We ask which of 13 films with (0001) faces has an ionisation energy of 6.2 eV, within 0.2 eV. We compute the ionisation energy for one candidate at a time with PBEsol in VASP. The table gives the band gap of the candidates, taken from earlier calculations.

```
candidate       crystal structure                               film  band gap (eV)
Sc2O3(0001)                 P-3m1                              5.5 Å            3.9
Sn3N4(0001)                P6_3/m                              6.9 Å            0.2
Li2MgPb(0001)            P6_3/mmc                              4.3 Å            0.3
AlCoO3(0001)                  R-3                             17.1 Å            0.7
Te(0001)                        –            12 Å, Te at the surface            0.2
Al2O3(0001)                     –             9 Å, Al at the surface            4.9
ZnSnO3(0001)                  R-3                              4.7 Å            2.5
CaMg2Sb2(0001)                  –             8 Å, Mg at the surface            1.4
Ga3NO3(0001)               P6_3/m                              6.2 Å            1.7
Si(0001)                 P6_3/mmc                   15.8 Å, H-capped            0.5
YGa3O6(0001)                    –              9 Å, Y at the surface            1.5
Si4Cl(0001)                     –  13 Å, H-capped, Cl at the surface            0.5
LuOF(0001)                   R-3m                              6.2 Å            4.4
```

Among films with (0001) faces, those with a larger band gap mostly have a higher ionisation energy, according to earlier results. The search uses this trend.

We compute Sc2O3(0001) first and obtain 7.1 eV. Since the value is above the target, we try ZnSnO3(0001), with a smaller band gap of 2.5 eV. This gives 6.8 eV. This exceeds the target. The next candidate has a smaller band gap. We choose Ga3NO3(0001), with 1.7 eV, which yields 6.3 eV. The search is complete after three runs, as this crystal meets the target within the tolerance.